Which of 12 crystals that contain arsenic has a band gap of 2.69 eV, within 0.05 eV? To find out, the band gap was calculated for one candidate after another with PBE0@PBE in GPAW. Before these calculations, the structures were relaxed using a different method, PBEsol.

For each candidate, the known mean atomic mass is shown in the table below.

```
candidate     structure  mean atomic mass (u)
Al5InAs3P3           P1                  47.3
AlAsO4           P3_221                  27.7
Al6SbAsP4            Cm                  40.2
MgAs2O6            Cmmm                  30.0
AlGa2AsP2            Cm                  50.5
LiBeAs           P4/nmm                  30.3
Al3Ga3AsP5           Cm                  43.3
Na2Be2SbAs        P-6m2                  43.4
Ga4SbAsP2           I-4                  67.2
Al2GaBSb2As2         Cm                  66.0
Al5Ga2As7            C2                  57.1
AlIn3As4           Pmm2                  83.9
```

Among crystals that contain arsenic, previous results show that the band gap is mostly smaller where the mean atomic mass is higher, so the choice was guided by the mean atomic mass.

First, AlIn3As4 was calculated, and the result is 1.46 eV. The result falls short of the target, so Ga4SbAsP2 was chosen for its lower mean atomic mass (67.2 u). It gives 2.06 eV. Based on a straight line through the last two results, the mean atomic mass needed is about 49.7 u. The closest remaining candidate is AlGa2AsP2 (50.5 u), giving 2.77 eV. A linear estimate based on the last two results suggests a mean atomic mass of about 52.4 u. Of the remaining crystals, Al5Ga2As7 (57.1 u) lies nearest to this, and its result is 2.71 eV. The result is within the tolerance of the target, which means this is the crystal being looked for. The search took four runs.